The question is which of 13 crystals of three elements reaches a shear modulus of 71.9 GPa, within 2.0 GPa. I compute the candidates one by one with MACE-MPA-0+D3(BJ) in MACE. The mean nearest-neighbour distance of each candidate is known from earlier calculations and is listed below.

| candidate | structure | mean nearest-neighbour distance (Å) |
|---|---|---|
| ZrHfCl8 | P2 | 2.3895 |
| W4MoS10 | Cm | 2.4067 |
| Zn2PI | P3m1 | 2.4094 |
| CaMg2I6 | C2/m | 2.9428 |
| SbAsI6 | R3 | 2.8838 |
| Na3AsS4 | I-43m | 2.4348 |
| Y4As2Se3 | P-6m2 | 2.8161 |
| ZnHgS2 | R3m | 2.3888 |
| In3SbP2 | Cc | 2.5914 |
| YScO3 | R32 | 2.1559 |
| Hf2PtS6 | C2/m | 2.4718 |
| Cd4HgSe5 | Cm | 2.6598 |
| Ta2Zn2O7 | Fd-3m | 2.0354 |

I chose candidates with this in mind: among crystals of three elements, earlier results show that the shear modulus is mostly lower where the mean nearest-neighbour distance is larger. I start with Cd4HgSe5, whose shear modulus comes out at 10.9 GPa. To bring the value up, I pick YScO3, with a smaller mean nearest-neighbour distance (2.1559 Å), and get 71.1 GPa. YScO3 meets the target with 71.1 GPa, after two runs.